Among 13 crystals of space group P4/mmm that contain oxygen, one is sought whose mean nearest-neighbour distance is 2.20 Å within 0.01 Å. Calculations with MACE-MPA-0+D3(BJ) in MACE 0.3.16 are run on one candidate after another. The mean atomic mass of each candidate is known in advance and listed here.

| candidate | mean atomic mass (u) |
|---|---|
| Ba2TiSnO6 | 54 |
| Ba2HfPbO6 | 76 |
| Na2Si2O5 | 20 |
| MgHfAl2O6 | 35 |
| MgZrAl2O6 | 27 |
| KLaHf2O6 | 63 |
| BaZrAl2O6 | 38 |
| TiPbSO2 | 64 |
| CaZrAl2O6 | 28 |
| Ca2TiSnO6 | 34 |
| LaLuAl2O6 | 46 |
| NaLaHf2O6 | 61 |
| SrZrAl2O6 | 33 |

Earlier results for crystals of space group P4/mmm that contain oxygen show that those with a higher mean atomic mass mostly have a larger mean nearest-neighbour distance. We use this to choose the next candidate.

For Ba2HfPbO6, the first candidate, the calculation gives 2.27 Å.

The result is too high. We move to TiPbSO2, whose mean atomic mass is lower at 64 u, and get 2.23 Å.

By a linear estimate, the target needs a mean atomic mass of about 55 u. Among the remaining crystals, Ba2TiSnO6 is closest at 54 u. Its result is 2.17 Å.

The linear estimate is a mean atomic mass of about 59 u. NaLaHf2O6, whose mean atomic mass is 61 u, comes nearest and gives 2.20 Å.

This crystal meets the target, and we stop.